We looked for the biaxial strain in the (0001) plane at which MoSe2 (P6_3/mmc) has a band gap of 1.94 eV, to within 0.01 eV, using PBEsol0 in PySCF. The crystal structures had been relaxed with PBE+D3(BJ) before these calculations. Calculations could be set up at -3, -2, -1 and 0 % and at no other settings.

The search began at 0 %. The result was 1.88 eV.

After the first run at the end of the range gave too low a value, the only settings left were on one side of it. We ran -2 % next. The result was 1.94 eV. The run at -2 % gave 1.94 eV, which met the target of 1.94 eV. The search took two runs.